Search over biaxial strain in the (001) plane for the density of TiPdPt2Si4 (Pm)

Question: at which biaxial strain in the (001) plane does the density of TiPdPt2Si4 (Pm) reach 9.512 g/cm³, within 0.020 g/cm³? The answer is obtained from LDA calculations in VASP 6.6.1. Calculations are available only at -4.5, -3, -1.5 and 0 %.

Starting at 0 %, the value obtained is 9.248 g/cm³. The result is too low. The next setting, -3 %, was taken on the side indicated by the fact that stretching a crystal usually lowers its density. It gave 9.521 g/cm³. This is within the tolerance of the target, and the search ends. Interpolation between the runs puts the exact value of 9.512 g/cm³ at about -2.90 %.